### Tuning the density of states near the Fermi level of MoSi2 (I4/mmm) by thickness of a film with (001) faces

At what thickness of a film with (001) faces does MoSi2 (I4/mmm) have a density of states near the Fermi level of 0.50 states/eV per atom, to within 0.04 states/eV per atom? I find out with calculations in VASP 6.6.1, using LDA. For this question I am restricted to runs at 3.9, 7.8, 11.7 and 15.6 Å.

Beginning with 11.7 Å, I get 0.34 states/eV per atom. The value is below the target. A single run does not tell me the direction, so I try 15.6 Å next and get 0.25 states/eV per atom. The step took the value further from the target, so I move to 7.8 Å on the other side and obtain 0.50 states/eV per atom. This meets the target of 0.50 states/eV per atom within the tolerance, so no further run is needed.